**The biaxial strain in the (010) plane that gives AgHgAsS3 (Cc) a chosen in-plane stress**

At which biaxial strain in the (010) plane does the in-plane stress of AgHgAsS3 (Cc) reach -0.7 GPa? A deviation of 0.1 GPa is allowed. The runs use r2SCAN in VASP. The settings at which a calculation may be performed are restricted to -1.6, -0.8, +0.8 and +1.6 %.

A first calculation at -1.6 % gives -1.0 GPa. So far the result was too low. It is known that more stretching needs more tensile stress. That pointed to +0.8 % as the next setting. The run gave 0.5 GPa. A linear estimate puts the target near -1.12 %. The nearest setting available is -0.8 %. There the result is -0.5 GPa. The search ends without a match. -1.6 % and -0.8 % are neighbouring settings. Their results bracket -0.7 GPa. Both miss the tolerance. -0.8 % comes closest, with -0.5 GPa. Linear interpolation puts the target at about -1.12 %.